Screening crystals of space group C2/m for a given mean nearest-neighbour distance

We search 15 crystals of space group C2/m for a mean nearest-neighbour distance of 1.85 Å, within 0.03 Å. Each candidate is calculated in turn with PET-MAD-S 1.6 in UPET. We already know the mean atomic mass of every candidate. The values are listed here.

| candidate | mean atomic mass (u) |
|---|---|
| Y6ScInN8 | 50.33 |
| Y6GaInN8 | 51.88 |
| Ca3ZrHf2N6 | 54.37 |
| TiO2 | 26.62 |
| Pb6TeSe2S3 | 135.41 |
| Ti5C2N3 | 30.54 |
| In2BSb2P | 85.82 |
| YSc6InN8 | 36.59 |
| AlIn2Sb2P | 88.52 |
| Sr4RhSbO8 | 50.22 |
| Ti4MoN5 | 35.75 |
| HfZn3AlGa2 | 77.29 |
| Ta2WC3 | 96.96 |
| Hf2TiWO8 | 59.72 |
| SiGeSn | 73.14 |

The choice follows a trend seen in earlier results for crystals of space group C2/m. Those with a higher mean atomic mass mostly have a larger mean nearest-neighbour distance.

The search begins with SiGeSn, which gives a mean nearest-neighbour distance of 2.47 Å. The result is too high. We turn to a lower mean atomic mass and choose TiO2 (26.62 u). It yields 1.85 Å. This is the crystal that was looked for. The search took two runs.